The target is a band gap of 3.650 eV for BaTiO3 (cubic perovskite), with a tolerance of 0.010 eV. The setting varied is pressure, and each point is calculated with B3LYP in Quantum ESPRESSO 7.5. The geometries come from a prior relaxation with r2SCAN. Only 0, 4, 8, 12 and 16 GPa can be used as settings for the runs.

We start at 0 GPa and obtain 3.537 eV. Too low a value from the first run, made at the outermost setting, leaves one side to search. Running 4 GPa next yields 3.596 eV. By a linear estimate, the target lies at about 7.7 GPa. The next run uses 8 GPa, the nearest available, and gives 3.650 eV. That matches the target of 3.650 eV within the tolerance, and the search stops here.